Using WC as run in SIESTA, calculations are performed for Cs2MnS2 (Ibam) at several values of the strain along [001] under uniaxial stress until its band gap lies within 0.007 eV of 1.151 eV. Structural relaxation had been carried out with PBEsol before the properties were calculated. The calculations are possible at the settings -1.5, -0.75, 0, +0.75 and +1.5 % and at no others.

At 0 %, the first run gives a value of 1.106 eV. The result so far is too low, but with only one point the direction of change is not yet known. A second run at +0.75 % gives 1.127 eV. Drawing a straight line through the last two runs places the target near +1.61 %. The closest setting that can be used is +1.5 %, and there the result is 1.147 eV. The value now agrees with the target of 1.151 eV within the tolerance, and the search is complete after three runs.